The question is which of 11 crystals that contain potassium comes within 2.00 GPa of a bulk modulus of 31.66 GPa. Calculations with PBEsol in VASP check one candidate at a time.

The table lists the volume per atom of every candidate, taken from earlier calculations.

```
candidate  structure  volume per atom (Å³)
K2Na2PCl      Pmn2_1                 28.16
K4Mg4Sb3P       I4mm                 29.78
CsKPt4Se6        R3m                 26.98
KTiS2          P-3m1                 19.95
K3As        P6_3/mmc                 36.55
RbKIBr        P4/mmm                 42.09
KTcO4         I4_1/a                 16.78
KAuF4         I4/mcm                 17.18
CsK3I4         Pm-3m                 47.19
K4SnTe4        P-43m                 40.39
KYO2            R-3m                 15.74
```

For crystals that contain potassium, earlier results link a larger volume per atom to a lower bulk modulus in most cases. The search uses this to pick candidates. We start with K4SnTe4. Its bulk modulus comes out as 13.31 GPa. That is too low, so the next candidate has a smaller volume per atom: K2Na2PCl, at 28.16 Å³. It gives 15.65 GPa. The result falls short of the target. We move to a smaller volume per atom and pick KTiS2 (19.95 Å³), which gives 62.14 GPa. The linear estimate from the last two results is a volume per atom of about 25.33 Å³. The nearest remaining candidate is CsKPt4Se6, at 26.98 Å³, which gives 26.44 GPa. No candidate is left to try in the range that matters. The rule guiding the search, together with the results so far, puts the volume per atom of the wanted crystal between 19.95 Å³ and 26.98 Å³. The closest value so far is 26.44 GPa, for CsKPt4Se6. The search ends here.